Searching crystals that contain boron for a target band gap

We search 11 crystals that contain boron for a band gap of 4.06 eV within 0.10 eV, running LAK in VASP 6.6.1 for one candidate after another. Known values of mean nearest-neighbour distance from earlier calculations are collected here for all candidates.

```
candidate         mean nearest-neighbour distance (Å)
GaBN2 (P3m1)                                    1.663
AlB2 (P6/mmm)                                   1.941
AlBPN (P3m1)                                    1.781
HfTiB4 (P6/mmm)                                 2.012
InBO3 (R-3c)                                    1.543
InBSbAs (R3m)                                   2.309
LaB6 (Pm-3m)                                    1.869
InBSb2 (R3m)                                    2.479
In2BP3 (I-4m2)                                  2.344
NbB2 (I4_1/amd)                                 2.004
BP (zinc blende)                                1.972
```

In earlier results for crystals that contain boron, the band gap is mostly smaller where the mean nearest-neighbour distance is larger. The search relies on this within these crystals.

The search begins with BP, whose band gap is 1.78 eV.

Too low. The next candidate, GaBN2, has a smaller mean nearest-neighbour distance of 1.663 Å and gives 3.99 eV.

With this result, the sought crystal is found and the search is complete.